I wanted the strain along [110] under uniaxial stress at which LiMg6GaO8 (P4/mmm) has a maximum zone-centre phonon frequency without LO shift of 633.88 cm⁻¹, to within 0.60 cm⁻¹. To find it, I ran PBE in VASP 6.6.1. Runs are possible at -2, -1, 0, +1 and +2 % and at no other settings.

Starting at 0 %, I get 639.69 cm⁻¹. The value is above the target. To see which direction lowers it, I ran -1 % next and got 636.65 cm⁻¹. From a linear estimate over the last two runs, the target should be near -1.9 %. The nearest setting I can use is -2 %: 633.68 cm⁻¹. Done: -2 % gives 633.68 cm⁻¹, which is within tolerance, after three runs in total.